Searching crystals that contain tellurium for a wanted effective electron mass

The aim here is to find, among 10 crystals that contain tellurium, one with an effective electron mass of 0.163 mₑ to within 0.005 mₑ. Each candidate is calculated in turn using PBE+D3(BJ) in GPAW 26.7.0. The geometries were taken from an earlier relaxation carried out with PBE.

For reference, the following table lists the band gap of each candidate, taken from earlier calculations.

```
candidate            band gap (eV)
Cd6TeSe2S3 (P31m)              0.5
ZnBe2CdTeSe3 (Pmm2)            1.0
Mg4Te3Se (P3m1)                2.0
Zn2Be2TeSe3 (Pmm2)             1.5
Zn4Te3Se (P3m1)                0.6
Cu3TeS3Cl (R3m)                0.6
Be2Cd2TeSe3 (Pmm2)             0.8
Zn2CdHgTe4 (Cm)                0.3
MgZn3Te4 (Cm)                  1.2
MgZnCdTe3 (P3m1)               1.0
```

Earlier results for crystals that contain tellurium show that those with a larger band gap mostly have a larger effective electron mass, which helps guide the choice here. The search opens with ZnBe2CdTeSe3, and its effective electron mass is 0.143 mₑ. That is too low, so we turn to a crystal with a larger band gap: MgZn3Te4, whose band gap is 1.2 eV. It gives 0.100 mₑ. Contrary to expectation, MgZn3Te4 takes us further from the target. The band gap is evidently not the whole story, and the search continues. With the result below the target, we try Zn2Be2TeSe3, whose band gap of 1.5 eV is larger. Its result is 0.166 mₑ. That makes it the crystal the search was after, and it ends after three runs.